The aim is to find, among 10 crystals that contain tellurium, one with a formation energy of -0.624 eV/atom to within 0.020 eV/atom. Candidates are calculated one after another using r2SCAN+D3(BJ)-ATM+SOC in the unnamed code. The table below gives the mean atomic mass of each candidate, which is available in advance.

| candidate | mean atomic mass (u) |
|---|---|
| CdAg2GeTe4 (I-42m) | 113.90 |
| Be5CdTe6 (P31m) | 76.92 |
| Zn3Be3Te4Se2 (P1) | 74.29 |
| Zn3Be3TeSe5 (Cm) | 62.14 |
| CdCu2GeTe4 (I-42m) | 102.82 |
| In2GeTe (I-42d) | 107.47 |
| In4Te2SeS (P3m1) | 103.19 |
| Ga4Te2SeS (P3m1) | 80.64 |
| CdCuAgGeTe4 (I-4) | 108.36 |
| Zn5CdTe6 (P31m) | 100.41 |

Previous results show a trend within crystals that contain tellurium: a higher mean atomic mass mostly goes with a higher formation energy. The search uses this to choose.

1. The search starts with CdCuAgGeTe4, whose formation energy is found to be -0.189 eV/atom.
2. This is too high, so a crystal with a lower mean atomic mass comes next: Zn3Be3TeSe5, whose mean atomic mass is 62.14 u. It gives -0.745 eV/atom.
3. The last two results, on a straight line, point to a mean atomic mass near 72.20 u. Among the candidates not yet calculated, Zn3Be3Te4Se2 (74.29 u) lies nearest and gives -0.568 eV/atom.

The search ended without a match. Based on the results gathered and the rule that guided the search, the wanted crystal was expected to have a mean atomic mass between 62.14 u and 74.29 u, yet none of the untried candidates fell within that range. The closest result was that of Zn3Be3Te4Se2, at -0.568 eV/atom.